# Finding the biaxial strain in the (001) plane that gives SrIr2 (cubic Laves) a wanted density of states near the Fermi level

We want to find the biaxial strain in the (001) plane at which SrIr2 (cubic Laves) attains a density of states near the Fermi level of 1.033 states/eV per atom, to within 0.005 states/eV per atom. This is done with a series of calculations using LDA in SIESTA. It should be kept in mind that the geometries come from a prior relaxation with PBEsol. Runs can be made at -3, -1.5, 0, +1.5 and +3 %, but not at values in between or beyond these.

The first run, at 0 %, gives 1.049 states/eV per atom.

This is too high, and a single run does not tell us which way to move, so a second run is made at −1.5 %. It gives 1.035 states/eV per atom.

That is within the tolerance around the target of 1.033 states/eV per atom, which brings the search to an end.